The aim is to find the biaxial strain in the (100) plane at which the volume per atom of ZrAg (P4/nmm) reaches 19.838 Å³, to within 0.010 Å³. This is answered with r2SCAN calculations in the unnamed code. The available runs are restricted to -1.5, -1, -0.5 and 0 %.

The first run, at −1.5 %, gives 19.759 Å³. The value so far is too low. Since stretching a crystal usually gives it more volume, the next setting lies on the side this indicates, and −1 % gives 19.838 Å³. The target is reached to within tolerance, and the search ends.